## Search over strain along [100] under uniaxial stress for a target density of Nb2O5 (Cmmm)

At which strain along [100] under uniaxial stress does the density of Nb2O5 (Cmmm) reach 4.500 g/cm³, within 0.004 g/cm³? PBE calculations in VASP are used to find out. No settings other than -2.4, -1.2, 0, +1.2 and +2.4 % can be run.

Starting from 0 % gives 4.489 g/cm³.
Because stretching a crystal usually lowers its density, a value that is too low points to -2.4 % as the next setting. That run gives 4.527 g/cm³.
A straight line through the last two runs reaches the target at about -0.7 %. The nearest available setting is -1.2 %, which gives 4.508 g/cm³.
Between the neighbouring settings -1.2 % and 0 %, the result crosses 4.500 g/cm³, but neither setting lands within the tolerance. The nearest result is 4.508 g/cm³, at -1.2 %. Interpolating linearly between the two gives about -0.7 % for the target.

Table of all runs in chronological order:

```
strain (%),density (g/cm³)
0,4.489
-2.4,4.527
-1.2,4.508
```